## Matching a prescribed band gap within a set of crystals that contain hydrogen

The question here is which of 10 crystals that contain hydrogen has a band gap of 1.270 eV, within 0.100 eV. The band gap is calculated for one candidate at a time with PBE in GPAW. Values of the volume per atom, known from earlier calculations, are collected below for all candidates.

```
candidate	structure	volume per atom (Å³)
BaLiPdH3	P6_3/mmc	14.9
BaSrLi2H6	P4/mmm	12.0
Ba4H3Cl4F	I-42m	23.9
VSnH3	Cmcm	10.1
AlTlH4	I4/mcm	12.1
Zr2Hf2H7O	Cmm2	9.4
Sr2FeH6	Fm-3m	11.5
ZrHf2Ti3H6	Pm	11.4
Rb2KScH6	Fm-3m	19.3
Cs3HBr2	P-6m2	45.3
```

The choice of the next candidate draws on earlier results for crystals that contain hydrogen: there, a larger volume per atom mostly accompanies a larger band gap. A first calculation for BaSrLi2H6 yields 1.983 eV. Since the value is too high, a crystal with a smaller volume per atom is chosen next. This is VSnH3, with 10.1 Å³, and it gives 0.000 eV. Since the value is too low, a crystal with a larger volume per atom is chosen next. This is Sr2FeH6, with 11.5 Å³, and it gives 1.268 eV. With this result inside the tolerance, the search among crystals ends after three runs.